At which pressure does the lattice parameter a of Ta3NbCN3 (Cm) reach 13.219 Å, within 0.006 Å? To answer this I ran calculations with PBE in CP2K. Only the settings 0, 3, 6 and 12 GPa can be run, and no values in between.

The starting point was 12 GPa, where the result was 13.086 Å. With the result too low, I relied on the fact that pressure usually shortens the lattice parameters. That points towards 3 GPa, which gave 13.180 Å.

Drawing a straight line through the last two results, one arrives at about −0.7 GPa. The closest setting available is 0 GPa, and it gave 13.216 Å. With this result the target is met within the tolerance, after three runs.

For completeness, the table below gives every run, in the order in which it was carried out.

```
pressure (GPa)   a (Å)
12              13.086
3               13.180
0               13.216
```